### Which of the crystals of four elements has the wanted minimum direct gap

We search 12 crystals of four elements for a minimum direct gap of 0.829 eV, within 0.100 eV. Candidates are calculated one by one with PBE+D4 in CP2K. The geometries come from an earlier relaxation with PBE. The table gives the known mean atomic mass of each candidate.

| candidate | structure | mean atomic mass (u) |
|---|---|---|
| Na2ZnSi2O6 | Fdd2 | 23.96 |
| B4SbAs2P | Pmm2 | 43.23 |
| Ba4MgZnAs4 | I222 | 93.87 |
| Ga2InAsP2 | Imm2 | 65.19 |
| Al2Ga5InP8 | Cm | 47.82 |
| AlGa2InP4 | R3m | 50.64 |
| GaCuAsBr | R3m | 72.02 |
| Al2Ga5InAs8 | Cm | 69.80 |
| AlGa2InO6 | Cm | 37.72 |
| BaSrCl2F2 | Imma | 55.64 |
| AlGa2InO6 | R3 | 37.72 |
| ZnCdHg2S4 | Cm | 88.40 |

Earlier results for crystals of four elements link the two properties: a higher mean atomic mass usually means a smaller minimum direct gap. We use this to choose.

First comes AlGa2InO6 (Cm), with a result of 1.708 eV.

We need to come down, so we choose AlGa2InP4, whose mean atomic mass is higher, at 50.64 u. This gives 0.884 eV.

This is the crystal we looked for.